The question here is which biaxial strain in the (0001) plane brings the volume per atom of TaMoTe2Se2 (P3m1) to 24.07 Å³, within 0.04 Å³. We answer it with rev-vdW-DF2 calculations in VASP. Results can be obtained for 0, +0.8, +1.6 and +2.4 % and nothing in between.

At +2.4 %, the first calculation comes out at 24.62 Å³.
With the current value too high, we can use a simple physical fact. Stretching a crystal usually gives it more volume. Following this, the search moves to +1.6 % and obtains 24.34 Å³.
The last two runs, joined by a straight line, reach the target at roughly +0.83 %. So the next run is at +0.8 %, the nearest setting available, giving 24.05 Å³.
This meets the target of 24.07 Å³ within the tolerance, so no further runs are needed. In all, the search took three runs.